Finding a crystal with a given minimum direct gap among crystals of space group P1

Let us find, among 8 crystals of space group P1, one whose minimum direct gap is 0.774 eV within 0.050 eV. We calculate the candidates one by one with HSE06 in the unnamed code. We start from the formation energy of the candidates, which earlier calculations provide:

| candidate | formation energy (eV/atom) |
|---|---|
| ZnGa2CdCu2S6 | -0.756 |
| Zn2HgSe3 | -0.524 |
| AlGaCu2SeS3 | -0.823 |
| Zn2HgTe3 | -0.353 |
| AlInCu2SeS3 | -0.781 |
| Zn2HgS3 | -0.553 |
| ScAlCu2SeS3 | -1.125 |
| AlTlCu2SeS3 | -0.620 |

Among crystals of space group P1, a higher formation energy has mostly gone with a smaller minimum direct gap in earlier results, which tells us where to look.

1. We start with ZnGa2CdCu2S6, which gives 1.643 eV.
2. That's above the target. Next is Zn2HgSe3, whose formation energy is higher at -0.524 eV/atom, and it gives 1.224 eV.
3. Since the result exceeds the target, the next candidate has a higher formation energy. This is Zn2HgTe3 (-0.353 eV/atom), which gives 0.768 eV.

That matches the target of 0.774 eV, so the search ends with this crystal.